Determination of the strain along [0001] under uniaxial stress that gives Mg2ZnO3 (P-3m1) a prescribed minimum direct gap

The minimum direct gap of Mg2ZnO3 (P-3m1) depends on the strain along [0001] under uniaxial stress. The setting at which it reaches 4.05 eV, within 0.01 eV, is located here by calculations with r2SCAN in the unnamed plane-wave code. The available settings are restricted to -1.5, -1, -0.5 and 0 %, and no intermediate values can be computed.

The search begins at -1.5 %, where the value obtained is 4.08 eV.

A value that is too high at the extreme setting used first confines the search to one side. Accordingly, the next run is made at -1 % and gives 4.05 eV. This result agrees with the target of 4.05 eV within the tolerance, and the search ends after two runs.